**Pressure and the lattice parameter b of Mg7ZnO8 (P2/m)**

At which pressure does the lattice parameter b of Mg7ZnO8 (P2/m) come to 2.988 Å, within 0.001 Å? The question is addressed by calculations with SevenNet-0, carried out in SevenNet 0.13.0. Because the runs were restricted to 0, 1.5, 3 and 4.5 GPa, intermediate settings are not considered here.

Starting at 0 GPa, the calculation returns 3.018 Å. Given that pressure usually shortens the lattice parameters, and that the present value is too high, the setting 3 GPa follows. Its result is 2.997 Å. From a straight line through the latest two points, the target is expected at about 4.3 GPa. The next run therefore uses 4.5 GPa, the closest available setting, and yields 2.988 Å. This lies within the tolerance, and the search ends.